Using GPAW at the PBE level, we searched for the share of S replaced by Te giving SiS2 (I-42d) a mean nearest-neighbour distance of 2.154 Å, within 0.020 Å. The settings open to us are limited to 0, 25, 50, 75 and 100 %.

Starting at 50 %, we obtain 2.297 Å.

That is too high, and one run does not show which way to go, so we tried 75 % next, which gives 2.360 Å.

This went in the wrong direction. Turning to the other side, the run at 25 % gives 2.225 Å.

The change was in the right direction but too small, so the next run is at 0 %, giving 2.158 Å.

That meets the tolerance, and the search finishes after four runs.